For ZrHfSe2S2 (P3m1), we search for the biaxial strain in the (0001) plane that brings the volume per atom to 23.4 Å³ within 0.1 Å³. Each run is a PBE+D3(BJ) calculation in VASP 6.6.1. The choice is limited to -1.2, 0, +1.2 and +2.4 %. Runs at other settings are not possible.

We start at 0 % and obtain 23.0 Å³.

The result so far is too low, and stretching a crystal usually gives it more volume. On that basis the search continues with +1.2 %, which returns 23.4 Å³.

This is within the tolerance, so the search ends here.